### A search over pressure for the wanted minimum direct gap of Al2GaB3N6 (Amm2)

Take Al2GaB3N6 (Amm2). We change its pressure until the minimum direct gap is 2.066 eV, within 0.010 eV. The calculations are PBE+D3(BJ), done in Quantum ESPRESSO 7.5. There are runs at 0, 1, 2, 3 and 4 GPa. Those are the only settings we can use.

Start with 2 GPa. The value comes out at 2.003 eV.
Too low. With only one point, the direction is unclear. A second run at 3 GPa gives 1.942 eV.
Use the last two points for a linear estimate. That gives about 1.0 GPa. The available setting nearest to it is 1 GPa, with 2.067 eV.
This is close enough to 2.066 eV. We are done, after three runs.